We want to find the pressure at which Zr2HfNb2N5 (I4mm) has a lattice parameter a of 3.137 Å, give or take 0.003 Å. The runs use MS2 in VASP. We can run the calculation at 0, 5, 10 and 20 GPa, and at no other setting.

At 0 GPa, the first calculation gives 3.170 Å. The result so far is too high, and pressure usually shortens the lattice parameters. On that basis the search continues with 5 GPa, which returns 3.152 Å. Drawing a straight line through the last two results, we expect the target at about 9.2 GPa. The nearest setting we can use is 10 GPa, and it gives 3.137 Å. This is within the tolerance, so the search ends here.